At which share of P replaced by As does the density of MgP4 (P2_1/c) come to 3.67 g/cm³, within 0.10 g/cm³? This is determined from HSE06 calculations carried out in VASP. Only the settings 0, 12.5, 50, 75 and 100 % are accessible to the calculations.

A first calculation at 100 % gives 4.62 g/cm³. The search began at an extreme of the available settings. The value obtained there was too high, which leaves only settings on one side. Of these, 75 % is taken next and gives 4.16 g/cm³. A linear estimate from the last two runs gives about 48 %. Since 50 % is the nearest available setting, it is used next, yielding 3.65 g/cm³. With this result inside the tolerance, the search ends.